### Matching a target band gap within a set of crystals that contain chlorine

Using Quantum ESPRESSO 7.5 with PBEsol, we go through 12 crystals that contain chlorine, one at a time, to find a band gap of 1.180 eV within 0.200 eV.

The table below lists the mean nearest-neighbour distance for every candidate, taken from earlier calculations.

| candidate | mean nearest-neighbour distance (Å) |
|---|---|
| RbCl (rock salt) | 3.27 |
| Cs2SiI3Cl3 (R3m) | 2.71 |
| Ni2PCl (P3m1) | 2.15 |
| Li2CoCl4 (Cmmm) | 2.43 |
| InCuCl4 (R-3m) | 2.23 |
| Cs2LiYCl6 (Fm-3m) | 2.79 |
| KSe3Cl (R3m) | 2.63 |
| Na2HCl (R-3m) | 2.59 |
| Na4Cl3F (Pm-3m) | 2.72 |
| Cu2BrCl (Amm2) | 2.51 |
| Y2PCl3 (P4/mmm) | 2.66 |
| AgCl (zinc blende) | 2.55 |

For crystals that contain chlorine, earlier results suggest a simple guide: a larger mean nearest-neighbour distance usually comes with a larger band gap.

1. The search begins with Ni2PCl, which gives 0.000 eV.
2. Since the result is below the target, we pick a crystal with a larger mean nearest-neighbour distance, namely InCuCl4 (2.23 Å). It gives 0.550 eV.
3. A linear estimate from the last two results points to a mean nearest-neighbour distance near 2.32 Å. Among those left, Li2CoCl4 is closest with 2.43 Å, and its result is 0.000 eV.
4. The result for Li2CoCl4 moved away from the target, against the rule of thumb, so the mean nearest-neighbour distance is not all that counts. The search goes on. We need to go up, so we try a larger mean nearest-neighbour distance: AgCl at 2.55 Å, which gives 1.038 eV.

That meets the target of 1.180 eV, and this crystal is the one we were after.